### Determination of the pressure at which WMoN2 (P-3m1) attains a prescribed mean nearest-neighbour distance

For WMoN2 (P-3m1), the pressure is sought at which the mean nearest-neighbour distance amounts to 2.172 Å, with a tolerance of 0.001 Å. Calculations with PBE in CP2K serve to find it. The settings open to calculation are restricted to 0, 4, 8 and 16 GPa.

The starting point is 16 GPa, for which 2.151 Å is found. The value obtained so far is too low. Since pressure usually brings the atoms closer together, the next run is made at 8 GPa, which gives 2.164 Å. If the last two runs are joined by a straight line, the target is reached at about 3.1 GPa. The nearest setting that can be used is 4 GPa, where the value is 2.171 Å. Since this falls within the tolerance, the search is complete, three runs having been made.